## Matching a required effective hole mass within crystals of three elements

Which of 12 crystals of three elements has an effective hole mass of 0.624 mₑ, within 0.050 mₑ? The effective hole mass is calculated with WC in PySCF 2.15.1 for one candidate at a time. Before these calculations, all structures were relaxed with PBEsol.

Earlier calculations give the band gap of each candidate, listed in the following table.

| candidate | band gap (eV) |
|---|---|
| YAl3N4 (P-43m) | 2.326 |
| Rb4Br3Cl (Im-3m) | 4.171 |
| Tl3AsS3 (R3m) | 0.647 |
| Cs2PtCl6 (Fm-3m) | 1.977 |
| Cd2SeS (P-4m2) | 0.633 |
| Zn2TeSe (P3m1) | 0.398 |
| Al3Sb2As (P3m1) | 0.391 |
| InBN2 (P3m1) | 0.843 |
| SiSn3C4 (P-43m) | 1.741 |
| Si3SnC4 (P-43m) | 1.757 |
| InBN2 (P-4m2) | 0.821 |
| AlBN2 (P3m1) | 4.138 |

The choice of candidates is guided by earlier results for crystals of three elements, in which a larger band gap mostly coincides with a larger effective hole mass. The first candidate is Zn2TeSe, with an effective hole mass of 0.191 mₑ. To raise the value, the next candidate is InBN2 (P3m1), with a larger band gap of 0.843 eV. Its result is 0.381 mₑ. From a linear estimate, the target corresponds to a band gap of about 1.412 eV. The search continues with SiSn3C4, whose band gap of 1.741 eV is nearest, and obtains 0.504 mₑ. A straight line through the previous two results reaches the target at a band gap of about 2.617 eV. Calculating YAl3N4, the closest remaining candidate at 2.326 eV, gives 1.423 mₑ. A linear estimate from the last two results puts the target near a band gap of 1.817 eV. The nearest remaining candidate is Si3SnC4 (1.757 eV), which yields 0.596 mₑ. This crystal fulfils the condition, which concludes the search.